This search asks which of 11 crystals that contain silicon has a band gap of 3.04 eV, within 0.20 eV. We calculate the band gap with r2SCAN in VASP, one candidate at a time. We take the crystal structures from relaxations carried out with PBE. The mean atomic mass is available in advance for every candidate and appears in the table below.

| candidate | mean atomic mass (u) |
|---|---|
| BaHfInSi2 (Cmmm) | 97.4 |
| Ag2SiPbS4 (C2/m) | 72.4 |
| Ti2Si (R-3m) | 41.3 |
| Si3CO8 (P3m1) | 18.7 |
| Pt6SiGe3 (C2/m) | 141.6 |
| SiGe6O8 (P6_3mc) | 39.5 |
| SiGe3Pb4C8 (I-4m2) | 73.2 |
| ZnSiO3 (Ibam) | 28.3 |
| Co3RuSi8 (Cmmm) | 41.9 |
| LuNbSi2O8 (I-4m2) | 37.7 |
| HfSiO4 (F222) | 45.1 |

This trend holds for crystals that contain silicon in earlier results: as the mean atomic mass gets higher, the band gap mostly gets smaller. It guides which candidate comes next.

First, we calculate Co3RuSi8 and obtain 0.00 eV.

Too low, so we choose Si3CO8, whose mean atomic mass is lower at 18.7 u. Its result is 5.65 eV.

The last two results, joined by a straight line, point to a mean atomic mass of about 29.4 u. Of the candidates left, ZnSiO3 lies closest with 28.3 u. It gives 3.90 eV.

A straight line through the last two results puts the target at a mean atomic mass of about 33.0 u. Among the remaining candidates, LuNbSi2O8 comes nearest (37.7 u), and it gives 3.11 eV.

The result falls within the tolerance of the target, so this crystal is the one sought, found after four runs.